Calculations with PBE+D3(BJ), done in SIESTA, are used to find the strain along [0001] under uniaxial stress at which the minimum direct gap of Zn2Cd5HgSe8 (P3m1) comes to 0.35 eV, within a tolerance of 0.01 eV. All geometries had been relaxed with PBE prior to the calculations reported here. For reference, the available settings are -2, -1, 0, +1 and +2 %, and no others.

We begin at 0 %, which gives 0.31 eV.

That lies too low. To see how the value responds, a second run follows at +2 %, giving 0.21 eV.

From the last two runs, a linear estimate gives roughly -0.8 %. The next run is at -1 %, the nearest available setting, with a result of 0.35 eV.

The result meets the target within the tolerance, which ends the search after three runs.